A band gap of 1.5 eV, within 0.3 eV, was sought among 11 crystals of two elements by calculating one candidate at a time with PBEsol in Quantum ESPRESSO. Prior to these calculations, the structures were relaxed with r2SCAN.

The following table gives the known mean atomic mass of every candidate.

```
candidate     structure  mean atomic mass (u)
Ge3C                R3m                  57.5
Ca2Si      antifluorite                  36.1
AlAs        zinc blende                  51.0
TiSi2              Fddd                  34.7
AlCu                P-1                  45.3
MgF2             rutile                  20.8
CaF2           fluorite                  26.0
SiC            wurtzite                  20.0
OsC2               Pmmn                  71.4
SrC2             I4/mmm                  37.2
SiSn          CsCl type                  73.4
```

The selection was guided by earlier results for crystals of two elements, in which a higher mean atomic mass is mostly accompanied by a smaller band gap. For SiC, the first candidate, the calculation gave 2.1 eV. A crystal with a higher mean atomic mass was needed after this high value, and CaF2, at 26.0 u, was calculated, giving 7.2 eV. For CaF2, the value departed from the target, showing that the mean atomic mass is not all that matters. The search went on. As the value exceeded the target, Ge3C, whose mean atomic mass is higher at 57.5 u, was calculated next and gave 0.0 eV. According to a linear estimate, a mean atomic mass of about 50.9 u is required. The nearest candidate left is AlAs, at 51.0 u, which gave 1.3 eV. This crystal is thus the one that was looked for, and no further candidates were calculated.